CoRu5Sn6 (C2/m): solving for the biaxial strain in the (001) plane at a given volume per atom

Question: at which biaxial strain in the (001) plane does the volume per atom of CoRu5Sn6 (C2/m) reach 19.31 Å³, within 0.02 Å³? We answer it with calculations using CHGNet 0.3.0 in the chgnet package. The available settings are -2.4, -1.2, 0, +1.2 and +2.4 %. There are no runs at any other setting.

The first calculation, at 0 %, yields 19.51 Å³. Current value: too high. The physics says that stretching a crystal usually gives it more volume, so the next setting is −2.4 %, and it yields 19.30 Å³. That is close enough to 19.31 Å³, within the tolerance, so the search ends after two runs.